The task was to find the biaxial strain in the (0001) plane at which the density of Ta2NbN3 (R32) reached 12.011 g/cm³, within 0.040 g/cm³. This was answered with calculations using r2SCAN in GPAW 26.7.0. Only the settings 0, +1.2, +2.4 and +3.6 % were accessible to the calculations.

The search began with a run at 0 % and a result of 12.733 g/cm³. The value at that point was too high. Since stretching a crystal usually lowers its density, the next run used +1.2 %, which gave 12.480 g/cm³. The last two runs, joined by a straight line, pointed to about +3.4 %. The next run was therefore made at +3.6 %, the nearest available setting, and gave 11.991 g/cm³. This met the requirement, and no further runs were made.

Below, the runs are listed in the order they were made.

```json
[
  {"strain (%)": 0, "density (g/cm³)": 12.733},
  {"strain (%)": 1.2, "density (g/cm³)": 12.480},
  {"strain (%)": 3.6, "density (g/cm³)": 11.991}
]
```